### Finding the biaxial strain in the (100) plane that gives CdPb3Se4 (C2/m) the minimum direct gap we want

Which biaxial strain in the (100) plane gives CdPb3Se4 (C2/m) a minimum direct gap of 1.26 eV, to within 0.01 eV? We find out by calculating with r2SCAN in GPAW. Here the calculations cover -1.5, 0, +1.5 and +3 % and no other settings.

Our first try is at -1.5 %, and it comes out at 1.05 eV. Starting at an end of the range, we get a value that is too low. That leaves one direction to search in. 0 % comes next and gives 1.14 eV. If we draw a straight line through the last two points, it reaches the target near +2.0 %. We run the closest available setting, +1.5 %, and get 1.22 eV. We're heading the right way and need to go further, so we run +3 % and get 1.27 eV. We are within the tolerance now, so we can stop. In total it takes four runs.